Searching among crystals of three elements for a given entropy at 298 K

Among 9 crystals of three elements, we look for one with an entropy at 298 K of 17 J/(K·mol of atoms), within 1 J/(K·mol of atoms). The entropy at 298 K is calculated with PBEsol in Quantum ESPRESSO 7.5 for one candidate after another.

The table below lists the mean atomic mass of each candidate, which is already known.

| candidate | structure | mean atomic mass (u) |
|---|---|---|
| NbCu3Te4 | P-43m | 99.24 |
| ZrTiN2 | P4/mmm | 41.78 |
| YScCu2 | Heusler | 65.24 |
| InCuO2 | R-3m | 52.59 |
| AlIn3As4 | P-43m | 83.89 |
| AlCuRh2 | P4/mmm | 74.09 |
| NaYS2 | R-3m | 44.00 |
| YSc3Ag4 | Im-3m | 81.91 |
| LiRhO2 | R-3m | 35.46 |

Among crystals of three elements, a higher mean atomic mass has mostly gone together with a higher entropy at 298 K in earlier results, and this guides our choice.

The first candidate is YScCu2, and its entropy at 298 K comes out as 41 J/(K·mol of atoms).

Too high, then, and so the next candidate should have a lower mean atomic mass. We take LiRhO2 (35.46 u) and find 17 J/(K·mol of atoms).

This crystal meets the requirement, which completes the search.